Task for BiFeO3 (R3c): tune the pressure until the change in volume per atom hits -1.077 %, within 0.200 %. All runs use PBEsol+U in VASP. We can run the calculations only at 1.5, 3, 4.5 and 6 GPa.

We start at 4.5 GPa and get -3.286 %. That is too low, and one run does not show which way to go. A second run at 6 GPa gives -4.248 %. From the last two runs a straight line gives roughly 1.1 GPa. We take 1.5 GPa as the nearest setting. Result: -1.175 %. This is within the tolerance, so the search stops here.